This search looks for a crystal among 15 crystals that contain tellurium whose volume per atom comes to 26.8 Å³, to within 0.8 Å³. Each is calculated in turn with r2SCAN in the unnamed plane-wave code. Mean atomic mass, already available, per candidate:

| candidate | structure | mean atomic mass (u) |
|---|---|---|
| Y2AsTe | R-3m | 95.1 |
| Mg5Te4S | I-4m2 | 66.4 |
| Cd3HgTe3S | R3m | 119.1 |
| Ge3Pb3Te5S | Pmmm | 125.8 |
| MoTeO6 | P4/mbm | 39.9 |
| CaLaAgTeO6 | F-43m | 51.0 |
| GeTe | rock salt | 100.1 |
| La2BiTe | I4_1/amd | 153.6 |
| SrCuTeF | P4/nmm | 74.4 |
| MgCdTe2 | I-42d | 98.0 |
| GeSb2Te4 | R-3m | 118.1 |
| Pb5Te2Se2S | R3m | 148.1 |
| TeSe3 | R-3c | 91.1 |
| NaSbTe2 | P4/mmm | 100.0 |
| MgPb2Te2Se | I4/mmm | 128.8 |

The choice follows a trend seen before in crystals that contain tellurium. A higher mean atomic mass there mostly means a larger volume per atom.

Starting point Cd3HgTe3S, result 32.6 Å³. Result too high. Next candidate TeSe3, mean atomic mass 91.1 u, lower than before. Result 25.1 Å³. Line through the last two results: mean atomic mass ≈ 97.4 u. Nearest candidate left is MgCdTe2 at 98.0 u. It gives 34.5 Å³. Straight-line estimate for mean atomic mass: 92.3 u. Of the remaining crystals, Y2AsTe (95.1 u) comes closest. Result 27.0 Å³. The result is close enough to 26.8 Å³, so this crystal is the one. Search finished.